At what share of As replaced by P does Al3AgAs2Te2 (P-4m2) reach a lattice parameter a of 4.0568 Å, to within 0.0040 Å? I run HSE06 calculations in the unnamed plane-wave code to answer that. The available runs cover 0, 25, 50, 75 and 100 %, with nothing in between.

I start at 50 % and get 4.0934 Å. Too high so far, and one point does not show which way to move. A second run at 0 % gives 4.1390 Å. A straight line through the last two results points to about 90 %. I run 100 %, the closest setting available, and it gives 4.0485 Å. The target lies between the results at 50 % and 100 %, so I try 75 %, which lies between them. It gives 4.0708 Å. Although 4.0568 Å falls between the results for the neighbouring settings 75 % and 100 %, neither of them comes within the tolerance, so the search ends without a match. Of the two, 100 % comes closest with 4.0485 Å, and interpolating linearly between them puts the target near 91 %.

I put all the runs described so far into the following table, in the order I made them.

```
share replaced (%)   a (Å)
50                  4.0934
0                   4.1390
100                 4.0485
75                  4.0708
```